The task is to find which of 12 films with (110) faces has an ionisation energy of 5.1 eV, within 0.1 eV. The ionisation energy is calculated for one candidate at a time with PBE in GPAW 26.7.0. We start from the band gap of the candidates, taken from earlier calculations and collected in the table below.

| candidate | crystal structure | film | band gap (eV) |
|---|---|---|---|
| AlSb(110) | zinc blende | 19.8 Å | 0.70 |
| BN(110) | zinc blende | 5.1 Å | 2.54 |
| Si2GeC(110) | Pmc2_1 | 6.0 Å | 0.39 |
| TaAlO4(110) | I4_1md | 6.9 Å | 3.19 |
| In2AsP(110) | I-42d | 8.6 Å | 0.99 |
| TiO2(110) | I4_1/amd | 6.7 Å | 2.20 |
| KNaGeF6(110) | F-43m | 11.7 Å | 5.25 |
| CuInS2(110) | I-42d | 7.9 Å | 0.68 |
| Sc2Si2O7(110) | C2/m | 15.4 Å | 3.96 |
| AlN(110) | rock salt | 7.2 Å | 0.71 |
| C(110) | diamond | 16.4 Å, H-capped | 1.99 |
| MgZn2O3(110) | Cmc2_1 | 9.7 Å | 1.82 |

Among films with (110) faces, a larger band gap has mostly gone with a higher ionisation energy in earlier results, and the search uses this to choose the next candidate. We start with BN(110), which gives 6.5 eV. The result is above the target. We move to a crystal with a smaller band gap, AlN(110) at 0.71 eV, and obtain 4.5 eV. Drawing a straight line through the last two results, we expect the target near a band gap of 1.26 eV. The closest remaining candidate is In2AsP(110) at 0.99 eV, which gives 5.1 eV. That settles it after three runs: this crystal is the one we were looking for.